Which of 11 crystals of space group Cmmm has a formation energy of -0.8673 eV/atom, within 0.1000 eV/atom? The formation energy is calculated with SevenNet-0 in SevenNet 0.13.0, one candidate at a time. We already know the mean atomic mass of every candidate. The values are listed here.

```
candidate    mean atomic mass (u)
AgMo3                       98.93
Fe2Ni2PdPt3                115.09
Ba2Br2O                     90.09
WMo3                       117.92
HfSiO4                      45.10
YRu2ReSi2                   88.90
NbSnO4                      45.94
Co3NiSi8                    38.35
LaNbO4                      49.30
Cs4HBr2F                    88.93
TiIr3O8                     62.71
```

In earlier results for crystals of space group Cmmm, the mean atomic mass and the formation energy mostly rise together. A higher mean atomic mass thus points to a higher formation energy. This guides the choice.

First comes HfSiO4. Its result is -2.9603 eV/atom.

This is too low. So a crystal with a higher mean atomic mass is next: AgMo3, with a mean atomic mass of 98.93 u. It gives 0.2591 eV/atom.

A linear estimate from the last two results points to a mean atomic mass near 80.10 u. The closest remaining candidate is YRu2ReSi2 (88.90 u). Its result is -0.5710 eV/atom.

Since the result is too high, LaNbO4 comes next. Its mean atomic mass of 49.30 u is lower. The calculation gives -2.9165 eV/atom.

The value falls short of the target. A higher mean atomic mass is called for. TiIr3O8 has 62.71 u and gives -1.3240 eV/atom.

The search ended without a match. The results so far and the search rule place the wanted crystal at a mean atomic mass between 62.71 u and 88.90 u. No untried candidate falls in that range. The closest result was that of YRu2ReSi2, at -0.5710 eV/atom.